The search here runs through 12 crystals of space group P31m, looking for an effective hole mass of 0.24 mₑ within 0.04 mₑ. Each candidate is calculated in turn with PBE, using VASP.

Earlier calculations already give the minimum direct gap of each candidate, as the table shows.

```
candidate      minimum direct gap (eV)
B6P5N                              1.3
Cd6Te5Se                           0.5
Si5SnC6                            2.5
Si6GeC5                            1.6
Si5PbC6                            2.5
Si5GeC6                            2.4
Na2SeO                             1.2
ZrSi5C6                            1.4
HfTi2Si3C6                         1.2
Cd6TeSe2S3                         0.5
Ca3Zn6BiAs3P2                      0.3
AlGa2In3P6                         0.8
```

Earlier results for crystals of space group P31m show that those with a larger minimum direct gap mostly have a larger effective hole mass as well, which helps guide the choice.

Starting with ZrSi5C6, the calculation gives 1.10 mₑ.

Above the target, then. Next in line is Ca3Zn6BiAs3P2, chosen for its smaller minimum direct gap of 0.3 eV, and it gives 0.15 mₑ.

Below the target, then. Next in line is Cd6Te5Se, chosen for its larger minimum direct gap of 0.5 eV, and it gives 0.16 mₑ.

To bring the value up, a crystal with a larger minimum direct gap is chosen: AlGa2In3P6, at 0.8 eV. It gives 0.22 mₑ.

That matches the target of 0.24 mₑ, so this crystal is the one sought.